## Searching crystals that contain iodine for a target bulk modulus

I look for a bulk modulus of 41.29 GPa, within 1.00 GPa, among 12 crystals that contain iodine. Each candidate is calculated separately with PBEsol in the unnamed code.

Earlier calculations give the volume per atom of each candidate:

| candidate | volume per atom (Å³) |
|---|---|
| Na3CrI6 (P-31c) | 35.4 |
| Cs3KI2Cl2 (I4/mmm) | 47.2 |
| K4I3Cl (Im-3m) | 35.3 |
| AlGaI6O18 (P3) | 14.0 |
| BaI2 (P-62m) | 40.0 |
| FeAsI (Pmn2_1) | 18.7 |
| In2ICl (C2/m) | 31.5 |
| Rb2IBrO6 (R3m) | 18.0 |
| Bi4IBr3O4 (Pm) | 22.3 |
| ScI3O9 (P6_3) | 15.3 |
| PdPtI4 (Pc) | 31.3 |
| SrBiIO2 (Cmcm) | 22.5 |

Earlier results for crystals that contain iodine show that those with a larger volume per atom mostly have a lower bulk modulus. I use this to choose candidates.

I begin with Cs3KI2Cl2 and get a bulk modulus of 11.81 GPa. Too low a result was obtained, and the next candidate, K4I3Cl, was picked for its smaller volume per atom of 35.3 Å³. Its result is 15.70 GPa. That is below the target. Next is SrBiIO2, with a smaller volume per atom of 22.5 Å³. Result: 41.38 GPa. That matches 41.29 GPa, so the search ends here.